# Candidates among crystals that contain sodium for a required maximum zone-centre phonon frequency without LO shift

A maximum zone-centre phonon frequency without LO shift of 198 cm⁻¹, within 20 cm⁻¹, was sought among 12 crystals that contain sodium by calculating one candidate at a time with PBE in GPAW 26.7.0.

Known values of mean atomic mass for the candidates are given in the table.

| candidate | mean atomic mass (u) |
|---|---|
| NaZnHCl2 (Pmmm) | 32.06 |
| NaAgO (half-Heusler) | 48.95 |
| NaBiBr2F2 (P4mm) | 71.63 |
| RbNaHI (P4mm) | 59.09 |
| Cs2NaYF6 (Fm-3m) | 49.17 |
| NaHg2 (P6/mmm) | 141.39 |
| NaBiSe2 (P4/mmm) | 97.48 |
| NaCuI2 (P4/mmm) | 85.08 |
| NaCdAu2Ge2 (Imm2) | 112.43 |
| Rb2NaFeF6 (Fm-3m) | 36.38 |
| Na2MgSn (P6_3/mmc) | 47.25 |
| NaAlAsI (Fmmm) | 62.95 |

For crystals that contain sodium, earlier results indicate that the maximum zone-centre phonon frequency without LO shift is mostly lower where the mean atomic mass is higher. This was taken into account when the candidates were chosen.

1. First, NaAgO was calculated, yielding a maximum zone-centre phonon frequency without LO shift of 223 cm⁻¹.
2. As the value exceeded the target, Cs2NaYF6, whose mean atomic mass is higher at 49.17 u, was calculated next and gave 447 cm⁻¹.
3. The result for Cs2NaYF6 moved away from the target, contrary to the rule of thumb, so the mean atomic mass does not alone determine the outcome. The search was continued. As the value exceeded the target, NaAlAsI, whose mean atomic mass is higher at 62.95 u, was calculated next and gave 378 cm⁻¹.
4. Drawing a straight line through the last two results gives a mean atomic mass of about 98.90 u. Calculation of NaBiSe2, the nearest remaining candidate at 97.48 u, yielded 207 cm⁻¹.

Since the result corresponds to the target of 198 cm⁻¹, this crystal was taken as the one sought.